The question is at which pressure the lattice parameter a of Zr (hcp) comes to 3.05 Å, within 0.01 Å. It is settled by LDA calculations run in Quantum ESPRESSO 7.5. Calculations are available at 0, 2, 4 and 8 GPa and at no other settings.

The first run, at 0 GPa, gives 3.14 Å. Pressure usually shortens the lattice parameters. With the current value too high, that points to 2 GPa, which gives 3.12 Å.

A straight line through the last two runs reaches the target at about 9.0 GPa. The nearest available setting is 8 GPa, which gives 3.05 Å. Close enough to 3.05 Å, and the search stops here.